At which strain along [010] under uniaxial stress does HfTi7Si8 (Pm) have a volume per atom of 15.092 Å³, to within 0.005 Å³? Calculations with MACE-MPA-0 in MACE are used to answer this. Runs are possible only at the following settings: -1, -0.5, 0, +0.5 and +1 %.

The search begins at 0 %, which gives 15.067 Å³.
The value so far is too low. Because stretching a crystal usually gives it more volume, the next run uses +1 %, which gives 15.120 Å³.
Using a straight line through the two latest results gives about +0.47 %, and the run at +0.5 %, the nearest setting, gives 15.093 Å³.
That is close enough to 15.092 Å³, and the search stops after three runs.

In the table that follows, each run described so far is listed in the order in which it was made.

\begin{tabular}{lr}
\hline
strain (\%) & volume per atom (Å³) \\
\hline
0 & 15.067 \\
1 & 15.120 \\
0.5 & 15.093 \\
\hline
\end{tabular}